At which biaxial strain in the (001) plane does the volume per atom of WMoO6 (Pm) reach 12.787 Å³, within 0.010 Å³? We answer this with rev-vdW-DF2 calculations in VASP. Only a fixed set of settings can be used. These are -2, -1, 0, +1 and +2 %.

The first run, at +2 %, gives 12.868 Å³.

With the value too high, and knowing that stretching a crystal usually gives it more volume, we choose +1 %. This run gives 12.789 Å³.

This is close enough to 12.787 Å³. The search ends after two runs.